Using GPAW 26.7.0 and PBEsol, the mean nearest-neighbour distance is calculated for candidates from a set of 12 crystals that contain molybdenum, one at a time, until a value within 0.010 Å of 2.515 Å is found. Known values of mean atomic mass for all candidates:

\begin{tabular}{lrr}
\hline
candidate & structure & mean atomic mass (u) \\
\hline
VWMoSi6 & Fmm2 & 55 \\
TaMoSi2Ge2 & C2/m & 80 \\
ReMo4 & C2/m & 114 \\
HfMoS4 & P-4m2 & 67 \\
MnMo & R-3m & 75 \\
Ru2W3Mo & Amm2 & 142 \\
W3Mo & Cmmm & 162 \\
TaW14Mo & I-42m & 178 \\
WMo3 & R-3m & 118 \\
TiMoC & P31m & 52 \\
TaMo7 & P4/mmm & 107 \\
CoMo2 & fluorite & 84 \\
\hline
\end{tabular}

Among crystals that contain molybdenum, a higher mean atomic mass has mostly gone with a larger mean nearest-neighbour distance in earlier results. The next candidate is chosen on this basis.

1. Candidate 1: ReMo4. Calculated mean nearest-neighbour distance: 2.683 Å.
2. Since the value exceeds the target, the search moves to a lower mean atomic mass. MnMo, at 75 u, gives 2.628 Å.
3. The value is too high. TiMoC, with its lower mean atomic mass of 52 u, is calculated next and yields 2.094 Å.
4. From a linear estimate, the target corresponds to a mean atomic mass near 70 u. HfMoS4, with 67 u, is the nearest remaining choice and gives 2.512 Å.

The result agrees with the target of 2.515 Å within the tolerance. This crystal is therefore the one sought, found after four runs.